## Finding the biaxial strain in the (0001) plane that gives Y2O3 (P-3m1) a chosen mean nearest-neighbour distance

Using revPBE in VASP, we will search for the biaxial strain in the (0001) plane at which the mean nearest-neighbour distance of Y2O3 (P-3m1) comes to 2.296 Å, allowing a deviation of 0.002 Å. Before you choose, check which settings are available. The calculations exist only for -0.5, 0, +0.5 and +1 %.

The first calculation, at 0 %, gives 2.291 Å.

So far the value is too low. Since stretching a crystal usually moves its atoms apart, the next setting should lie on the side this points to, so we try +1 %. It gives 2.306 Å.

From the last two runs, a linear estimate puts the target at roughly +0.33 %. We take +0.5 %, the nearest available setting, and obtain 2.299 Å.

At the end we have to accept that no setting fits. The target, 2.296 Å, falls between the results for the neighbouring settings 0 % and +0.5 %, and neither is within the tolerance. Closest is +0.5 %, at 2.299 Å. If we join the two results with a straight line, it crosses the target at about +0.31 %.